The question is at which strain along [1-100] under uniaxial stress the volume per atom of Al2Ga3Sb5 (R3m) reaches 27.80 Å³, within 0.03 Å³, and LDA calculations in CP2K are used to find it. We can run the calculation at -1.5, 0, +1.5 and +3 % and at no other setting.

At +1.5 %, the first result is 28.25 Å³. The value so far is too high, and since stretching a crystal usually gives it more volume, the next setting to try is 0 %, which gives 28.03 Å³. A straight line through the last two runs reaches the target at about −1.6 %. The nearest available setting is −1.5 %, which gives 27.81 Å³. The result is within the tolerance, which ends the search after three runs.